Here the question is at which biaxial strain in the (0001) plane the density of LiCrPBr (P3m1) comes to 3.95 g/cm³ (within 0.02 g/cm³). Calculations with PBEsol in VASP provide the answer. Runs are available at 0, +1.5, +3 and +4.5 % and at no other settings.

The first run, at 0 %, gives 4.06 g/cm³. The value so far is too high. Since stretching a crystal usually lowers its density, the next run moved to +3 %, which gave 3.90 g/cm³. Following a straight line through the two most recent runs, we expect the target around +2.1 %. At +1.5 %, the nearest available setting, we obtain 3.98 g/cm³. Between +1.5 % and +3 %, two neighbouring settings, the result passes through 3.95 g/cm³, yet neither run is within the tolerance. We therefore report +1.5 % as the closest, at 3.98 g/cm³, and note that linear interpolation gives about +2.1 %.